This search runs through 12 crystals that contain scandium to find a formation energy of -2.459 eV/atom, allowing 0.090 eV/atom. Calculations with r2SCAN in the unnamed plane-wave code are done for one crystal at a time.

The volume per atom of each candidate is known from earlier calculations and is listed below.

```json
[
  {"candidate": "ScZn2Al2InO8", "structure": "C2/m", "volume per atom (Å³)": 10.849},
  {"candidate": "ScAlSb2O6", "structure": "R3m", "volume per atom (Å³)": 13.026},
  {"candidate": "Sc2C", "structure": "I4_1/amd", "volume per atom (Å³)": 17.401},
  {"candidate": "ScAl2BiO6", "structure": "I-42m", "volume per atom (Å³)": 10.035},
  {"candidate": "Mg2Sc6O", "structure": "Fm-3m", "volume per atom (Å³)": 20.909},
  {"candidate": "Sc3GaN4", "structure": "P4/mmm", "volume per atom (Å³)": 10.962},
  {"candidate": "Sc2AsPO8", "structure": "I-4m2", "volume per atom (Å³)": 11.024},
  {"candidate": "ScGa2BN4", "structure": "P3m1", "volume per atom (Å³)": 10.827},
  {"candidate": "ScInO3", "structure": "R-3c", "volume per atom (Å³)": 12.320},
  {"candidate": "ScGa3O6", "structure": "R3", "volume per atom (Å³)": 10.137},
  {"candidate": "ScAu7Pt", "structure": "Imm2", "volume per atom (Å³)": 17.424},
  {"candidate": "ScTe", "structure": "NiAs type", "volume per atom (Å³)": 25.663}
]
```

Previous results for crystals that contain scandium relate the two properties. Those with a larger volume per atom mostly have a higher formation energy, and this directs the choice.

1. Starting with Sc2C, the result is -0.596 eV/atom.
2. A value above the target calls for a smaller volume per atom. The choice is ScAl2BiO6, whose volume per atom is 10.035 Å³, and its result is -2.794 eV/atom.
3. A linear estimate places the target at a volume per atom of about 11.158 Å³. Among those not yet calculated, Sc2AsPO8 comes closest with 11.024 Å³. It yields -2.820 eV/atom.
4. The result for Sc2AsPO8 moved away from the target, against the rule of thumb. The volume per atom is evidently not all that counts. The search continues. Since the value is too low, the search moves to a larger volume per atom. ScAlSb2O6, with 13.026 Å³, gives -2.391 eV/atom.

The result matches the target of -2.459 eV/atom within the tolerance. This crystal is the one looked for.